## Finding the pressure that gives Ta2MoO8 (Cmm2) the wanted effective hole mass

This page tracks a search: what pressure brings the effective hole mass of Ta2MoO8 (Cmm2) to 2.298 mₑ, to within 0.006 mₑ? The calculations use r2SCAN in VASP. The workflow accepts only 0, 5, 10 and 15 GPa as settings, so the answer has to come from this list.

We begin with 0 GPa, which gives 2.373 mₑ.
We begin at the edge of the range and get a value that is too high. This leaves one direction open, so we continue with 5 GPa and obtain 2.338 mₑ.
The linear estimate from the last two runs points to about 10.7 GPa, so we run the nearest setting, 10 GPa, and get 2.295 mₑ.
This lies within the tolerance, so the search stops here after three runs.

The table below lists every run described above, in the order we made them.

| pressure (GPa) | hole mass (mₑ) |
|---|---|
| 0 | 2.373 |
| 5 | 2.338 |
| 10 | 2.295 |